At which biaxial strain in the (0001) plane does the minimum direct gap of La2WO6 (R-3) reach 3.01 eV, to within 0.02 eV? Calculations with PBE in Quantum ESPRESSO are used to find out. Runs are possible at -1.5, 0, +1.5 and +3 % and at no other settings.

We begin at -1.5 %, which gives 3.30 eV. With the first setting already at the limit of the range and its result too high, every remaining candidate lies on one side. Next in line is 0 %, with a result of 3.14 eV.

The last two points, joined by a straight line, reach the target at about +1.2 %. The closest available setting, +1.5 %, gives 3.02 eV. That is close enough to the target to count, and the search ends here.